**The band gap of crystals that contain hafnium: a targeted search**

The target is a band gap of 4.172 eV, within 0.200 eV, among 10 crystals that contain hafnium. The band gap is obtained for one candidate at a time from rSCAN calculations in GPAW. The calculations were performed on structures relaxed beforehand with r2SCAN.

The table below lists the candidates together with their mean atomic masses, which are already known.

| candidate | structure | mean atomic mass (u) |
|---|---|---|
| Hf4Ti2SiGeO16 | P-4m2 | 48.60 |
| HfNbW2Mo4 | P4/mmm | 127.86 |
| SrCaZrHfO6 | F-43m | 49.34 |
| HfC | P6_3/mmc | 95.25 |
| HfSe | WC type | 128.73 |
| HfNbCr2Mo4 | P4/mmm | 94.90 |
| Hf4SiGeSn2O16 | P-4m2 | 54.50 |
| HfO2 | P2_1/c | 70.16 |
| HfTi3Si2Ge2 | Pmmm | 65.44 |
| ZrHfSn2O6 | P4mm | 60.31 |

Among crystals that contain hafnium, a higher mean atomic mass has mostly gone with a smaller band gap in earlier results, and the search makes use of this. The first candidate is Hf4SiGeSn2O16, whose band gap comes out as 3.881 eV. As the value falls short of the target, the next candidate is chosen with a lower mean atomic mass. This is SrCaZrHfO6 (49.34 u), which yields 4.060 eV. The result matches the target of 4.172 eV, so this is the crystal that was looked for.